Identification of a crystal with a target shear modulus among crystals that contain indium

Which of 15 crystals that contain indium has a shear modulus of 32 GPa, within 1 GPa, was determined by calculating the shear modulus of the candidates one by one with PBE+D3(BJ) in CP2K 2026.2.

Below, the mean nearest-neighbour distance known from earlier calculations is tabulated for each of the candidates.

| candidate | mean nearest-neighbour distance (Å) |
|---|---|
| AlGaIn2Sb4 (I-4) | 2.712 |
| AlIn2As3 (I-4m2) | 2.563 |
| GaInSb2 (R3m) | 2.715 |
| AlInAs2 (P-4m2) | 2.516 |
| In3As2N (I-4m2) | 2.452 |
| AlIn2As3 (P3m1) | 2.548 |
| GaInO3 (P6_3/mmc) | 2.013 |
| InAlSb2 (P3m1) | 2.715 |
| InN (zinc blende) | 2.181 |
| InAlSb2 (P-4m2) | 2.723 |
| LiInTe2 (I-42d) | 2.720 |
| InTe (R3m) | 2.833 |
| AlInS3 (P6_3/mmc) | 2.417 |
| GaIn2Sb3 (P3m1) | 2.760 |
| AlInSe3 (P6_3/mmc) | 2.560 |

Earlier results for crystals that contain indium show that those with a larger mean nearest-neighbour distance mostly have a lower shear modulus. This trend was used to guide the choice of candidates.

The search was started with InN, giving 50 GPa.

Since the value exceeded the target, In3As2N, with a larger mean nearest-neighbour distance of 2.452 Å, was calculated next, yielding 27 GPa.

Fitting a straight line to the last two results pointed to a mean nearest-neighbour distance of about 2.393 Å. Next was AlInS3, with 2.417 Å, the nearest available. Result: 33 GPa.

Since this result lies within the tolerance, the search was concluded with this crystal.